The aim is to find the share of In replaced by Al at which the Young's modulus of GaIn3N4 (Pm) reaches 208 GPa, to within 7 GPa. The Young's modulus is calculated with PET-MAD-S 1.6 in UPET 0.3.1. Calculations are available only at the following settings: 0, 33.3, 66.7 and 100 %.

The search begins at 0 %, which gives 169 GPa. The first run was made at a setting at one end of the range, and its value was too low, so only settings on one side remain. The next run therefore uses 33.3 %, which gives 204 GPa. As this falls within the tolerance, the search is complete.